Using HSE06+D3(BJ) in VASP, we calculate the ionisation energy of 15 films with (11-20) faces one by one until one reaches 6.6 eV, within 0.1 eV. All structures were first relaxed with PBE. Only then were the listed properties calculated, with a different method.

The following table collects the band gap of the candidates from earlier calculations.

\begin{tabular}{lrrr}
\hline
candidate & crystal structure & film & band gap (eV) \\
\hline
InN(11-20) & wurtzite & 7.1 Å & 1.3 \\
ZnGeN2(11-20) & R3m & 9.7 Å & 1.2 \\
GdInN2(11-20) & R-3m & 5.2 Å & 0.2 \\
Al2Ga2InAs5(11-20) & R3m & 8.2 Å & 1.8 \\
Na6BiSb(11-20) & P-6m2 & 13.6 Å & 0.4 \\
Sr2AgAuBi2(11-20) & P-6m2 & 9.8 Å & 0.7 \\
Al2AsP(11-20) & R3m & 7.9 Å & 2.0 \\
ZnCd2S3(11-20) & P3m1 & 8.1 Å & 2.9 \\
Ga2SiTe(11-20) & P3m1 & 8.3 Å & 1.4 \\
Al2GaAsP2(11-20) & P3m1 & 5.9 Å & 1.1 \\
Al3SbAsP(11-20) & P3m1 & 6.2 Å & 0.7 \\
Cd2SeS(11-20) & P3m1 & 8.6 Å & 2.6 \\
GaInAs2(11-20) & P3m1 & 8.4 Å & 1.7 \\
CdHgSeS(11-20) & P3m1 & 8.6 Å & 2.0 \\
RbKH2(11-20) & R-3m & 6.2 Å & 3.1 \\
\hline
\end{tabular}

Within films with (11-20) faces, the ionisation energy has mostly been higher where the band gap is larger, according to earlier results. This rule, limited to films with (11-20) faces, steers the choice of candidates.

The first calculation, for InN(11-20), gives an ionisation energy of 6.0 eV. That is too low, so the next candidate has a larger band gap: Al2Ga2InAs5(11-20), with 1.8 eV. It gives 5.5 eV. The result for Al2Ga2InAs5(11-20) moved away from the target, against the rule of thumb, so the band gap is not all that counts. The search continues. Since the result lies below the target, we turn to a crystal with a larger band gap. This is ZnCd2S3(11-20), at 2.9 eV, and it gives 6.7 eV. This is close enough to 6.6 eV, so this crystal is the answer to the search.